Goal: among 10 crystals that contain silicon, find one with a maximum zone-centre phonon frequency without LO shift of 327.2 cm⁻¹ within 20.0 cm⁻¹. Each candidate is calculated in turn with PET-OMAD-S using UPET. Each candidate's mean atomic mass is known in advance and listed below.

| candidate | structure | mean atomic mass (u) |
|---|---|---|
| TiVWSi6 | P2 | 50.13 |
| Na2MoSiO6 | R-3 | 26.60 |
| ZnSiSb2 | I-42d | 84.25 |
| Ru3Si2 | P-3m1 | 71.88 |
| Si9C5 | R3m | 22.34 |
| Ta2NbSi2C5 | Imm2 | 57.10 |
| TiTaSi | P3m1 | 85.63 |
| Ti2GaSi | P6_3/mmc | 48.39 |
| ZrSiTe | P4/nmm | 82.30 |
| Si3Ge3Pb2 | Cm | 89.57 |

For crystals that contain silicon, a higher mean atomic mass has mostly gone with a lower maximum zone-centre phonon frequency without LO shift in earlier results. The choice is guided by that.

The first candidate is Si9C5, and its maximum zone-centre phonon frequency without LO shift comes out as 898.6 cm⁻¹.

Too high. Turning to a higher mean atomic mass, the next candidate is ZrSiTe (82.30 u), which gives 320.9 cm⁻¹.

With a result matching 327.2 cm⁻¹, this crystal is the one looked for. It took two runs.